Which of these 9 crystals that contain scandium has a band gap of 3.616 eV, within 0.200 eV? We calculate the band gap with r2SCAN+rVV10 in the unnamed code, one candidate at a time. The table below lists the formation energy of each candidate, taken from earlier calculations.

```
candidate  structure  formation energy (eV/atom)
MgSc2N      P6_3/mmc                     -1.1100
Sc2O3         Pna2_1                     -3.8292
YScInN3         P3m1                     -1.4076
ScAlN2         I-42d                     -1.7036
ScBP2          P-3m1                     -0.5017
ScAlSb2O6        R3m                     -2.4470
ScZnNi          Cmcm                     -0.4877
LaSc2GaO6         R3                     -3.4013
ScInO3           R-3                     -2.8855
```

We can use what is known about crystals that contain scandium. In earlier results, those with a higher formation energy mostly had a smaller band gap, and we choose the next candidate accordingly.

We begin with ScZnNi, which gives 0.000 eV. The result is below the target, so the next candidate should have a lower formation energy. We take ScAlSb2O6, whose formation energy is -2.4470 eV/atom, and get 3.638 eV. So this crystal fits the target within the tolerance, and we stop here.